Using the unnamed code with r2SCAN, candidates from 9 crystals of space group Cc are calculated one by one until the Debye temperature matches 325.5 K within 9.0 K. Below, the known mean atomic mass of each candidate is listed:

| candidate | mean atomic mass (u) |
|---|---|
| ZnSnAsP | 72 |
| Ag2HgSnTe3S | 119 |
| NaH3SO5 | 14 |
| Sc4Ga2Ge3O15 | 32 |
| InCuSeS | 72 |
| MgAg2SnTe3S | 97 |
| CdAg2SnTe3S | 108 |
| CdSnAsP | 84 |
| NaH3SeO5 | 18 |

To pick the next candidate, we use a trend seen in earlier results for crystals of space group Cc: a higher mean atomic mass mostly comes with a lower Debye temperature. The first candidate is Sc4Ga2Ge3O15, with a Debye temperature of 563.0 K. That is too high, so the next candidate should have a higher mean atomic mass: CdAg2SnTe3S, with 108 u. It gives 161.7 K. That is too low, so the next candidate should have a lower mean atomic mass: ZnSnAsP, with 72 u. It gives 321.8 K. Here the search ends, since this is the crystal we wanted.